Cu6Sn5 (C2/c): finding the biaxial strain in the (001) plane that gives a chosen in-plane stress

For Cu6Sn5 (C2/c), the in-plane stress depends on the biaxial strain in the (001) plane. Runs with r2SCAN in the unnamed plane-wave code are used to find where it equals -5.212 GPa, within 0.500 GPa. The available runs are limited to -3, -1.5, +1.5 and +3 %.

At -1.5 %, the calculation yields -2.663 GPa.

The value so far is too high. It is known that more stretching needs more tensile stress. The next setting is therefore -3 %, on the side this points to. It gives -5.024 GPa. With this result the target is met within the tolerance. In total the search took two runs.